Worked example: choosing among films that contain oxygen by electron affinity

Using r2SCAN calculations in the unnamed plane-wave code, one crystal at a time, we look among 11 films that contain oxygen for an electron affinity of 2.770 eV, within 0.100 eV.

The band gap of every candidate is already known from earlier calculations, and the values are collected in the following table.

<table>
<tr><th>candidate</th><th>crystal structure</th><th>film</th><th>band gap (eV)</th></tr>
<tr><td>Al2O3(11-20)</td><td>R3m</td><td>9.0 Å</td><td>4.13</td></tr>
<tr><td>MgZn2Cd3O6(10-10)</td><td>P31m</td><td>5.1 Å</td><td>1.73</td></tr>
<tr><td>Y10S2O13(100)</td><td>–</td><td>11 Å, S at the surface</td><td>2.67</td></tr>
<tr><td>MgO(110)</td><td>rock salt</td><td>4.5 Å</td><td>1.89</td></tr>
<tr><td>CaSnO3(11-20)</td><td>R-3</td><td>11.0 Å</td><td>2.90</td></tr>
<tr><td>Nb2O5(010)</td><td>Pmmn</td><td>19.3 Å</td><td>1.66</td></tr>
<tr><td>SnO2(110)</td><td>Pbcn</td><td>3.7 Å</td><td>2.28</td></tr>
<tr><td>La2O3(11-20)</td><td>P-3m1</td><td>5.9 Å</td><td>2.81</td></tr>
<tr><td>ZnAlNO(100)</td><td>Pca2_1</td><td>5.5 Å</td><td>2.53</td></tr>
<tr><td>SrO2(100)</td><td>Cmcm</td><td>7.7 Å</td><td>2.93</td></tr>
<tr><td>Ca2PtO4(100)</td><td>Pbam</td><td>5.7 Å</td><td>0.61</td></tr>
</table>

For films that contain oxygen, earlier results indicate that band gap and electron affinity mostly run against each other. A larger band gap tends to mean a smaller value of electron affinity, and we let this steer the search.

1. The search opens with SnO2(110), whose electron affinity is 5.719 eV.
2. The value lies above the target, so the next candidate should have a larger band gap. We take Al2O3(11-20), with 4.13 eV, and obtain 2.835 eV.

With this result the search ends, since the crystal matches the target of 2.770 eV.